**A prescribed mean nearest-neighbour distance for Ru (hcp) and the shear strain between [0001] and [1-100] required to reach it**

The aim is to find the shear strain between [0001] and [1-100] that brings the mean nearest-neighbour distance of Ru (hcp) to 2.6369 Å, within 0.0020 Å. This is done by a sequence of calculations with MACE-MPA-0 in MACE. The settings open to calculation are restricted to 0, +1.12, +2.25 and +3.38 %.

The first run, at +1.12 %, gives 2.6516 Å.
Because the value is too high and the direction of the required change is not yet known, a second calculation is performed at +3.38 %. The result is 2.6237 Å.
From a straight line through the two most recent results, the target is expected at about +2.3 %. At +2.25 %, the closest setting available, 2.6376 Å is obtained.
The deviation from the target of 2.6369 Å is within the tolerance, so the search stops here, after three runs in all.